**Which of the crystals of space group P-3m1 has the wanted mean nearest-neighbour distance**

The aim is a mean nearest-neighbour distance of 2.67 Å, within 0.03 Å, among 8 crystals of space group P-3m1. Each candidate gets its own PBE calculation in GPAW.

The mean atomic mass of each candidate is already known and is listed below.

```
candidate    mean atomic mass (u)
TiTa2C3                        74
Ti3Nb3Al2C4                    44
Lu2ScGa9                       85
ZrVPb2S6                       75
TiTa2                         137
Fe2Si                          47
MgAl2C2                        20
Sc3Cu2Ru                       61
```

Within crystals of space group P-3m1, earlier results mostly pair a higher mean atomic mass with a larger mean nearest-neighbour distance. The selection follows this. For Fe2Si, the first candidate, the calculated mean nearest-neighbour distance is 2.39 Å. Below target, so the next pick is ZrVPb2S6, whose mean atomic mass, 75 u, is higher. Result: 2.50 Å. Too low. Next is Lu2ScGa9, which has a higher mean atomic mass (85 u), giving 2.94 Å. All three runs are done, and the search stops without a crystal that meets the target of 2.67 Å. By the rule we followed and the values in hand, the mean atomic mass should lie between 75 u and 85 u. Among the candidates not yet tried, none lies there. Best so far: ZrVPb2S6, with 2.50 Å.